The target is a volume per atom of 10.7 Å³, within 0.6 Å³. The candidates are 13 crystals that contain aluminium. They are calculated one after the other with PET-OMAD-S in UPET. The following table gives the mean atomic mass, known in advance, for all candidates:

```
candidate	structure	mean atomic mass (u)
AlGaIn2P4	P-4m2	56.3
Al5GaN6	Pm	24.1
AlPtMo6	Pm-3	99.7
Al3CuPtIr	Pmmm	88.6
InAlSb2	R3m	96.3
Al4GaInN6	P3m1	31.4
AlGaIn6Se8	P-42m	88.6
Al4Bi2O9	Pbam	44.7
TiNbAl4CuRu	Pmm2	51.7
Zr2AlN	P6_3/mmc	55.9
AlGa6InN8	Cm	42.0
AlCo	P2_13	43.0
BaAl2Si2	I4/mmm	49.5
```

The choice is guided by earlier results. For crystals that contain aluminium, a higher mean atomic mass mostly means a larger volume per atom.

For the first candidate, AlPtMo6, the volume per atom is 15.1 Å³. Since the result is too high, the next choice is Al3CuPtIr, with a lower mean atomic mass of 88.6 u. The calculation gives 16.0 Å³. With Al3CuPtIr, the value went the wrong way. The mean atomic mass alone does not decide the outcome. We go on. Since the result is too high, the next choice is AlGaIn2P4, with a lower mean atomic mass of 56.3 u. The calculation gives 22.7 Å³. AlGaIn2P4 does not follow the rule of thumb. Its result lies further from the target. The mean atomic mass is clearly not the only factor, and the search goes on. Since the result is too high, the next choice is Al5GaN6, with a lower mean atomic mass of 24.1 u. The calculation gives 10.6 Å³. This is within the tolerance. The search is complete.